We now ask at which share of P replaced by As the density of Al2Ga2P3N (Pm) reaches 3.388 g/cm³, to within 0.050 g/cm³, and we answer this with calculations using PBE in VASP 6.6.1. The calculations, however, can be carried out only at 0, 33.3, 66.7 and 100 %, so any answer has to come from among these settings.

The search opens with a run at 33.3 %, which gives 3.764 g/cm³. Since the result is too high and one point does not reveal the direction, we try 66.7 % next and obtain 4.112 g/cm³. Since the last step took us away from the target, we try 0 %, on the opposite side, where the calculation gives 3.400 g/cm³. That falls within the tolerance, so no further runs are needed, and the search is complete after three runs.

The following table brings together the runs from the preceding discussion, arranged in the order in which they were done.

```
share replaced (%)	density (g/cm³)
33.3	3.764
66.7	4.112
0	3.400
```